## Tuning the mean nearest-neighbour distance of YAuO2 (P6_3/mmc) by thickness of a film with (10-10) faces

For YAuO2 (P6_3/mmc), we look for the thickness of a film with (10-10) faces that gives a mean nearest-neighbour distance of 2.0844 Å within 0.0004 Å. The mean nearest-neighbour distance is calculated with MACE-MPA-0+D3(BJ), using MACE 0.3.16. For this question, the set of allowed settings is fixed: 6.1, 9.2, 12.2 and 15.3 Å.

We start at 15.3 Å. The result is 2.0856 Å.

The result of the first run, made at the edge of the range of settings, was above the target. This leaves settings on one side only. Of these, 12.2 Å is run next, with the result 2.0843 Å.

The run at 12.2 Å gives 2.0843 Å and meets the target. In total, two runs were made.